I search 10 crystals of four elements for a minimum direct gap of 0.88 eV, allowing 0.10 eV. One candidate at a time, I compute the minimum direct gap with LDA in GPAW 26.7.0. The geometries come from a prior relaxation with r2SCAN.

I use the known mean atomic mass of the candidates, given in the following table.

| candidate | mean atomic mass (u) |
|---|---|
| HfZn2SiO6 (P2_1/c) | 43.33 |
| ZnCdTeSe (Pmm2) | 96.09 |
| AlGa3SbAs3 (Pmm2) | 72.83 |
| LuYAl2O6 (P-3m1) | 41.38 |
| AlGa2B3N6 (Cm) | 23.57 |
| NaLaPb2O6 (I-42m) | 67.23 |
| Sc2AlInO6 (P-6m2) | 32.77 |
| Si2Ge3SnN8 (Pm) | 36.06 |
| Al2In2SbP3 (Amm2) | 62.29 |
| LaTaPb2O6 (Fm-3m) | 83.03 |

In earlier results for crystals of four elements, the minimum direct gap is mostly smaller when the mean atomic mass is higher. This tells me which candidate to try.

My first choice is AlGa3SbAs3, which gives 0.21 eV. The result is below the target. Next I try Al2In2SbP3, whose mean atomic mass is lower (62.29 u), and obtain 0.44 eV. A linear estimate from the last two results gives a mean atomic mass of about 42.13 u. The closest remaining candidate is LuYAl2O6 (41.38 u), which yields 3.88 eV. To bring the value down I need a higher mean atomic mass, so I calculate HfZn2SiO6 (43.33 u) and find 3.33 eV. Result of the search: none. With the rule I applied and the values obtained in four runs, the wanted mean atomic mass should be between 43.33 u and 62.29 u. I checked the untried candidates, and none of them has a mean atomic mass in that range. The nearest of the computed results belongs to Al2In2SbP3, at 0.44 eV.